The share of Ge replaced by C at which the volume per atom of SiGe (zinc blende) reaches 19.7 Å³, within 0.7 Å³, is determined from PET-OMAD-S calculations performed with UPET 0.3.1. The accessible settings were limited to 0, 25, 50, 75 and 100 %, and no intermediate values were considered.

An initial run at 50 % yields 15.0 Å³. A value below the target is obtained, so a second point is required to establish the trend. At 100 %, 10.3 Å³ results. As the value moved away from the target, the search is turned around, and the next run at 25 % yields 17.9 Å³. A linear estimate from the last two runs places the target near 7 %, so the closest available setting, 0 %, is used next and yields 21.2 Å³. No setting meets the tolerance. The neighbouring settings 0 % and 25 % give results either side of the target of 19.7 Å³, but neither lies close enough. The nearer is 0 %, with 21.2 Å³, and a straight line between the two results reaches 19.7 Å³ at about 11 %.